The target is a minimum direct gap of 2.487 eV, with a tolerance of 0.100 eV. The candidates are 12 crystals of space group P-6m2 that contain oxygen. The minimum direct gap comes from PBE calculations in VASP, one crystal at a time. Earlier calculations give the formation energy of each candidate. They are listed below.

| candidate | formation energy (eV/atom) |
|---|---|
| HfGeO4 | -2.43 |
| MgGa2SiO6 | -1.98 |
| La2HfN2O2 | -2.20 |
| Lu2GaInO6 | -2.67 |
| ScAlAg2O4 | -2.08 |
| Li2TiZnO4 | -2.20 |
| AlGaIn2O6 | -1.99 |
| TiSiO4 | -2.92 |
| Y2GaInO6 | -2.65 |
| La2LuAlO6 | -3.29 |
| Na2SeO | -0.81 |
| GaInCu2O4 | -1.19 |

Within crystals of space group P-6m2 that contain oxygen, the minimum direct gap is mostly smaller where the formation energy is higher. Earlier results show this trend. It guides which candidate comes next.

The first candidate is La2LuAlO6. Its minimum direct gap comes out at 3.470 eV. This is too high. A crystal with a higher formation energy is next: Lu2GaInO6, with -2.67 eV/atom. It gives 2.420 eV. This crystal is the one sought. The search ends.